## Matching a target minimum direct gap within crystals of four elements

A minimum direct gap of 1.311 eV, within 0.200 eV, is sought among 14 crystals of four elements. The minimum direct gap of each candidate is obtained separately from an HSE06@PBE calculation in GPAW. Atomic positions and cells were taken from a prior relaxation with PBEsol.

The mean atomic mass of every candidate is already known and is listed below.

| candidate | structure | mean atomic mass (u) |
|---|---|---|
| BeCdTeSe | Pmm2 | 82 |
| MgZn3Hg2Se6 | Cm | 91 |
| Mg2ZrHfO6 | Fm-3m | 41 |
| KYCd2Cl8 | Cm | 53 |
| Sr3LaTa3O12 | R3m | 60 |
| CsLu2AsC | P4mm | 114 |
| Ba2LuSbO6 | Fm-3m | 67 |
| Cd5PbTeSe5 | Cm | 108 |
| SiGeSn2O8 | Pm | 39 |
| BaZrAl2O6 | I-42m | 38 |
| Sr2HfSnO6 | Fm-3m | 57 |
| MgAlInO4 | Imma | 33 |
| Ga4Sb2AsP | Cm | 79 |
| Ba2TaAlO6 | P4/mmm | 58 |

Among crystals of four elements, a higher mean atomic mass has generally gone together with a smaller minimum direct gap in earlier results, which helps to decide which candidate to try.

The search opens with BeCdTeSe, for which the result is 1.796 eV. The value is too high, which points to a higher mean atomic mass. The next choice, MgZn3Hg2Se6 at 91 u, yields 1.256 eV. The result lies within the allowed deviation from the target, and this crystal ends the search.